### Tuning the density of Se (P3_221) by biaxial strain in the (10-10) plane

For Se (P3_221), the biaxial strain in the (10-10) plane is sought at which the density equals 5.473 g/cm³ to within 0.005 g/cm³. The runs use PBE+D3(BJ) in Quantum ESPRESSO. Calculations can be done at -3.6, -2.4, -1.2 and 0 % and at no other setting.

Starting at 0 %, the result is 5.378 g/cm³.

It is known that stretching a crystal usually lowers its density. With the current value too low, the search continues at −1.2 %, which yields 5.420 g/cm³.

A linear estimate from the last two runs puts the target at about −2.7 %. The nearest available setting, −2.4 %, gives 5.450 g/cm³.

By a linear estimate from the last two runs, the target lies at about −3.3 %. The next run is at −3.6 %, the nearest available setting, and gives 5.471 g/cm³.

This is within the tolerance, and the search ends.

All runs described in this section are collected in the following table in the order they were carried out.

```
strain (%),density (g/cm³)
0,5.378
-1.2,5.420
-2.4,5.450
-3.6,5.471
```